## Adjusting pressure to reach a set minimum direct gap for Ta2NbAsO10 (Pm)

At which pressure does the minimum direct gap of Ta2NbAsO10 (Pm) reach 0.77 eV, within 0.02 eV? This is answered with PBE calculations in the unnamed plane-wave code. The accessible settings are limited to 0, 5, 10, 15 and 20 GPa, and no intermediate values can be run.

At 20 GPa, the first run gives 1.12 eV. With the first run at the end of the available range and its result too high, all remaining candidates lie on one side. 10 GPa is tried next and gives 0.86 eV. The last two runs, joined by a straight line, put the target near 6.5 GPa. 5 GPa is the closest available setting and gives 0.76 eV. This is within the tolerance of the target, and the search ends.